This section looks at the maximum zone-centre phonon frequency without LO shift of AlPO4 (I-4). We look for the strain along [110] under uniaxial stress where it equals 1091.5 cm⁻¹, within 0.5 cm⁻¹. All runs use PBEsol in VASP. The runs are limited to -1.2, 0, +1.2 and +2.4 %.

We begin with a run at 0 %. It gives 1092.9 cm⁻¹. The result is too high. One run is not enough to show the direction. So we also run at −1.2 %, which gives 1090.6 cm⁻¹. The search ends without a match. The target is 1091.5 cm⁻¹. The results for −1.2 % and 0 % lie on either side of it, but neither is close enough. The best is −1.2 %, which gave 1090.6 cm⁻¹. Linear interpolation puts the target at about −0.7 %.